One candidate at a time, PBEsol calculations in the unnamed code give the elastic constant C11 of 11 crystals that contain titanium, until one reaches 668.85 GPa within 10.00 GPa.

The candidates and their formation energies, as found in earlier calculations, are these:

| candidate | structure | formation energy (eV/atom) |
|---|---|---|
| TiSiC2 | P3m1 | -0.1333 |
| Hf2TiMoN4 | I4/mmm | -1.4775 |
| TiNb2Ru3 | P-3m1 | -0.3530 |
| TiTaSi | P-62m | -0.6720 |
| TiAlPt2 | P4mm | -0.8438 |
| Hf2TiTaN4 | I-4m2 | -1.6790 |
| TiTaVN3 | P-6 | -1.3271 |
| TiW2 | CdI2 type | -0.0824 |
| Hf2TiCN2 | P-3m1 | -1.5884 |
| Ti2Al2NiCu2Pt | P-4m2 | -0.6056 |
| TiNbN | P3m1 | -1.2291 |

For crystals that contain titanium, previous calculations show a trend: as the formation energy rises, the elastic constant C11 mostly falls. A higher formation energy therefore suggests a lower elastic constant C11. The first candidate is TiSiC2, with an elastic constant C11 of 340.15 GPa. To raise the result, we choose Hf2TiMoN4, whose formation energy of -1.4775 eV/atom is lower. The calculation gives 619.73 GPa. Too low. The next candidate should have a lower formation energy, so we take Hf2TiTaN4 (-1.6790 eV/atom). Its result is 675.74 GPa. This crystal is therefore the one sought, and the search ends after three runs.